For ZrTaSiGe (Pmmm), we search for the pressure that gives a lattice parameter b of 4.69 Å, within 0.01 Å, using PBE as implemented in VASP. We compute this quantity only at 0, 4, 8 and 12 GPa.

At 0 GPa, the calculation yields 4.88 Å. Because pressure usually shortens the lattice parameters and the present value is too high, we choose 8 GPa as the next setting. It gives 4.75 Å.

From a linear estimate, the target lies at about 11.7 GPa. The nearest setting we can use is 12 GPa, and it yields 4.69 Å. The result meets the tolerance, and no further runs are needed.

For reference, the table below gives each run in chronological order.

```
pressure (GPa),b (Å)
0,4.88
8,4.75
12,4.69
```